We want the biaxial strain in the (001) plane at which the density of Zr2N2O (P2_1/m) reaches 5.81 g/cm³, within 0.02 g/cm³, and we find it with PET-MAD-S 1.6 calculations in UPET. The runs are limited to -3, -1.5, 0, +1.5 and +3 %, and nothing in between.

At +1.5 %, our first calculation gives 5.77 g/cm³. Right now we are too low. Here the physics helps: stretching a crystal usually lowers its density. That points us to 0 %, which gives 5.88 g/cm³. Here the search runs out of settings. 5.81 g/cm³ sits between what 0 % and +1.5 % give, and those two are neighbours, but each falls outside the tolerance. The best we have is +1.5 % at 5.77 g/cm³. A straight line between their results crosses 5.81 g/cm³ near +1.0 %.